A mean nearest-neighbour distance of 2.904 Å, within 0.040 Å, is wanted from one of 11 crystals of space group Amm2. Calculations with PET-OMAD-S in UPET test the candidates one after another.

We already have the mean atomic mass for all candidates. The table lists it.

| candidate | mean atomic mass (u) |
|---|---|
| Sc3Ta3AlGaN2 | 80 |
| TiWO5 | 45 |
| TaMoSi2Ge2 | 80 |
| In4Ag3Au2Sn | 130 |
| RbNbS3 | 55 |
| Y3Mg3Ag2Hg | 84 |
| HfTi3N2 | 58 |
| TaVWN3 | 76 |
| Ti2Ru3MoSi3 | 64 |
| BaZr2PbO6 | 62 |
| SiC | 20 |

Earlier results on crystals of space group Amm2 show mean atomic mass and mean nearest-neighbour distance rising together in most cases. So a higher mean atomic mass points to a larger mean nearest-neighbour distance.

First comes SiC, with a result of 1.784 Å. The value is too low. Next comes Y3Mg3Ag2Hg, whose mean atomic mass is higher, at 84 u. It gives 2.893 Å. This is the crystal we looked for.